## Pressure and the mean nearest-neighbour distance of Mn3Co3SbAsP (P-6)

At which pressure does the mean nearest-neighbour distance of Mn3Co3SbAsP (P-6) reach 2.3120 Å, within 0.0010 Å? Calculations with PBE in the unnamed code answer this. Only the settings 0, 2.5, 5 and 7.5 GPa are available for runs.

First, a run at 0 GPa. It gives 2.3405 Å.

The value so far is too high. It is known that pressure usually brings the atoms closer together. The next run therefore used 2.5 GPa and gave 2.3305 Å.

Drawing a straight line through the last two results gives about 7.1 GPa. The run at 7.5 GPa, the nearest setting, yields 2.3124 Å.

This is close enough to the target of 2.3120 Å. The search stops here.